**Crystals of space group Pn-3m screened for a prescribed density**

The aim is to identify which of 11 crystals of space group Pn-3m has a density of 4.25 g/cm³ within 0.20 g/cm³. Candidates are calculated one after another with PBE in VASP.

The following table gives the known mean atomic mass of every candidate.

```
candidate,mean atomic mass (u)
Cu2W,103.64
Nb2H,62.27
PTe2,95.39
Ga2As,71.46
Nb2O,67.27
Cd2S,85.63
Sb2S,91.86
Sr2Ni,77.98
CsH2,44.98
BeTl2,139.26
Pb2O,143.47
```

Earlier results for crystals of space group Pn-3m show that those with a higher mean atomic mass mostly have a higher density. This is used to guide the choice of candidates.

The first candidate is Sr2Ni, for which a density of 2.98 g/cm³ is obtained.

A higher mean atomic mass is sought in the next candidate because the last result lies below the target. This leads to PTe2, with 95.39 u, which gives 4.56 g/cm³.

From the last two results, a linear estimate points to a mean atomic mass of roughly 91.97 u. Among those left, Sb2S is closest with 91.86 u. It returns 4.38 g/cm³.

With this result inside the tolerance, the crystal is identified as the one sought, after three runs.